**A worked example: the band gap of BN (P6_3/mmc) as a function of the biaxial strain in the (0001) plane**

Suppose we need the band gap of BN (P6_3/mmc) to be 3.445 eV, to within 0.010 eV. At which biaxial strain in the (0001) plane does that happen? Calculations with rev-vdW-DF2 in Quantum ESPRESSO 7.5 can tell us. Keep in mind that runs can only be done at the following settings: -1.5, -0.75, 0, +0.75 and +1.5 %.

The first calculation, at +1.5 %, gives 3.384 eV. At this point the search has one direction open: the first run used an end setting and its value was too low. So +0.75 % is next, and it gives 3.444 eV. That is within the tolerance of the target, so the search is finished.